## Search for a given longitudinal speed of sound among crystals that contain lanthanum

Which of 12 crystals that contain lanthanum has a longitudinal speed of sound of 4.8 km/s, within 0.2 km/s? Candidates are calculated one after another with PBEsol in VASP 6.6.1.

Known values of the volume per atom from earlier calculations are collected for all candidates here.

| candidate | structure | volume per atom (Å³) |
|---|---|---|
| LaScO3 | cubic perovskite | 13.08 |
| LaYAl2O6 | P-3m1 | 12.49 |
| LaPtBi | half-Heusler | 26.94 |
| LaScAl2O6 | Fm-3m | 10.12 |
| CaLa | P4/mmm | 37.00 |
| LaCo2Si2 | I4/mmm | 15.57 |
| RbLaSn2O6 | P4/mmm | 13.56 |
| LaAlHg2 | Heusler | 23.59 |
| LaRh3B | Pm-3m | 15.07 |
| La3LuS4 | Pm-3m | 23.18 |
| LaTlSe2 | R-3m | 30.79 |
| La4SbP3 | Pm-3m | 28.49 |

In earlier results for crystals that contain lanthanum, crystals whose volume per atom is larger mostly had a lower longitudinal speed of sound. The search follows this rule within the family.

For LaPtBi, the first candidate, the calculation gives 3.5 km/s. With the result too low, LaAlHg2 is chosen for its smaller volume per atom of 23.59 Å³. It returns 2.8 km/s. With LaAlHg2, the result moves the wrong way, which shows that volume per atom alone does not decide the outcome. Since the result falls short of the target, RbLaSn2O6 follows, its volume per atom being smaller at 13.56 Å³. The result is 6.4 km/s. The last two points, taken on a straight line, suggest a volume per atom of about 18.02 Å³. The best remaining match is LaCo2Si2, with 15.57 Å³, and its result is 6.0 km/s. A straight line through the last two results puts the target at a volume per atom of about 21.60 Å³. Of the remaining candidates, La3LuS4 comes nearest (23.18 Å³) and gives 4.9 km/s. With 4.9 km/s, La3LuS4 meets the target of 4.8 km/s. The search took five runs.